Crystals that contain lithium screened for a wanted minimum direct gap

Which of 12 crystals that contain lithium has a minimum direct gap of 2.605 eV, within 0.200 eV? We calculated the minimum direct gap with PBEsol in the unnamed plane-wave code, one candidate at a time.

Earlier calculations give the formation energy of every candidate. These values are listed below.

```
candidate   structure  formation energy (eV/atom)
Li3Al2GaO6       C2/m                      -2.538
Li3BiSe3          R3c                      -0.881
LiTa2AgS6          R3                      -0.797
SrLi2CdSb2     Pmc2_1                      -0.664
Ba2LiReO6       Fm-3m                      -2.462
NaLi4F5        I4/mmm                      -2.862
Li4HfCO6           C2                      -2.235
Li2BiSbO6          R3                      -1.478
LiWAsO6          Imma                      -1.785
LiAgB2O4          I-4                      -1.877
NaLiTaNbO6         R3                      -2.644
Li2In2SeS3         C2                      -0.925
```

Among crystals that contain lithium, a higher formation energy mostly goes with a smaller minimum direct gap, according to earlier results. This trend guided the search.

1. The first candidate is SrLi2CdSb2. Its minimum direct gap is 0.420 eV.
2. To raise the result, we chose Li2BiSbO6, whose formation energy is lower (-1.478 eV/atom). This gives 1.935 eV.
3. The linear estimate for the formation energy is -1.838 eV/atom. Among those left, LiAgB2O4 is closest, at -1.877 eV/atom. Its value is 3.353 eV.
4. A linear estimate places the target near a formation energy of -1.667 eV/atom. The closest remaining candidate is LiWAsO6, with -1.785 eV/atom, which gives 2.626 eV.

The result lies within the tolerance. This crystal is the one sought for a target of 2.605 eV, found after four runs.